# In-plane stress of ZrHfN2 (C2/m) as a function of biaxial strain in the (001) plane

At which biaxial strain in the (001) plane does the in-plane stress of ZrHfN2 (C2/m) reach 2.8 GPa, within 0.5 GPa? Calculations with PBEsol in VASP 6.6.1 answer this. The runs are limited to -1, -0.5, +0.5 and +1 %.

The search begins with a run at −1 %, which gives −5.2 GPa.

So far the result is too low. Since more stretching needs more tensile stress, the next run uses +0.5 %. The result is 2.5 GPa.

This result meets the target. The search stops after two runs.